At which biaxial strain in the (0001) plane does the band gap of MoTe3O12 (R-3) reach 3.217 eV, within 0.010 eV? Calculations with HSE06@PBE in GPAW answer this. A relaxation with PBE preceded these calculations and fixed the structures. Calculations are available only at the following settings: -0.5, 0, +0.5 and +1 %.

The search begins at +0.5 %, with a result of 3.151 eV. The value is below the target, but the direction is not yet known, so we try −0.5 %. This gives 3.276 eV. The linear estimate from the last two runs is about −0.03 %. We take 0 %, the nearest setting available, and obtain 3.215 eV. This lies within the tolerance of the target, so the search ends after three runs.